Target: a minimum direct gap of 2.286 eV for Ba2HfPbO6 (P4/mmm), within 0.040 eV, to be reached by adjusting the strain along [001] under uniaxial stress. Runs use HSE06 in VASP. Before these runs, all structures were relaxed using r2SCAN. The settings open to us are limited to -2.4, -1.2, 0, +1.2 and +2.4 %.

Run one is at 0 % and gives 2.033 eV.

That is too low, and one run does not show which way to go, so a second run is made at +2.4 %. It gives 1.697 eV.

Reversing direction, the run at -1.2 % gives 2.213 eV.

The last step went the right way but not far enough, so the next run is at -2.4 %, further on. It gives 2.400 eV.

Search ends without a match. 2.286 eV lies between the results of the neighbours -2.4 % and -1.2 %, yet both miss the tolerance. -1.2 % comes closest at 2.213 eV, and linear interpolation puts the target near -1.7 %.